## Finding the share of Fe replaced by Ni that gives Fe (fcc) a chosen bulk modulus

We want the bulk modulus of Fe (fcc) to come to 229.6 GPa, within 3.0 GPa, and ask which share of Fe replaced by Ni achieves this. The answer comes from PBEsol calculations in the unnamed code. Only the settings 25, 50, 75 and 100 % are open to calculation, and no values in between can be tried.

The search opens with a run at 25 %, which gives 178.5 GPa. Starting at an end of the range gave a value that was too low. That leaves a single direction to search in, and the next choice is 50 %. It yields 207.8 GPa. Drawing a straight line through the last two results, we expect the target at roughly 69 %. We run at 75 %, the closest available setting, and obtain 224.0 GPa. We moved in the right direction, but too little. The next run, further on at 100 %, gives 231.2 GPa. That is close enough to the target of 229.6 GPa, so we stop. Interpolation between the runs places exactly 229.6 GPa at about 94.4 %.